Finding the biaxial strain in the (001) plane at which TiO2 (C2/m) has the desired in-plane stress

For TiO2 (C2/m), the biaxial strain in the (001) plane is sought at which the in-plane stress equals 5.1 GPa to within 0.5 GPa. The calculations use PET-OMat-S in UPET. The runs are restricted to the settings -1.6, -0.8, +0.8 and +1.6 %. Intermediate values cannot be computed.

At -0.8 %, the first calculation yields -2.8 GPa. The value obtained is too low. Physically, more stretching needs more tensile stress. The search accordingly proceeds to +0.8 %, with a result of 2.6 GPa. Drawing a straight line through the last two results places the target at about +1.54 %. The run is made at +1.6 %, the nearest setting, and gives 5.0 GPa. The result lies within the tolerance of the target value, so the search is complete after three runs.

For reference, the runs are collected in the following table in the order carried out.

```
strain (%)	in-plane stress (GPa)
-0.8	-2.8
0.8	2.6
1.6	5.0
```